This report tracks a search: we vary the biaxial strain in the (001) plane for DyPtBi (half-Heusler) until its volume per atom reaches 25.754 Å³ within 0.030 Å³, calculating with PET-OMat-S in UPET. At present the workflow accepts just the settings -1, -0.5, 0, +0.5 and +1 %.

Our first run uses 0 % and returns 25.506 Å³. The last run leaves the value too low. It is known that stretching a crystal usually gives it more volume. Accordingly, the next run takes +0.5 %, giving 25.659 Å³. A straight line through the last two runs reaches the target at about +0.81 %. The nearest available setting is +1 %, and it gives 25.811 Å³. Between +0.5 % and +1 %, which sit next to each other among the available settings, the result crosses 25.754 Å³ without either run landing within the tolerance. The search reports +1 % as the closest, at 25.811 Å³. Linear interpolation gives about +0.81 %.

All runs so far appear in the following table in the order in which they were made.

```
strain (%),volume per atom (Å³)
0,25.506
0.5,25.659
1,25.811
```